For MgGa2Te4 (I-4), the share of Te replaced by Se is sought at which the lattice parameter c equals 11.55 Å within a tolerance of 0.05 Å. The lattice parameter c is calculated with r2SCAN using the unnamed code. Calculations are available only at 0, 25, 50, 75 and 100 %.

The search begins at 0 %, where the result is 11.84 Å. A value that is too high at the very edge of the range leaves only one direction open. Accordingly, 25 % is tried next, with a result of 11.55 Å. With this result inside the tolerance, the search is complete after two runs.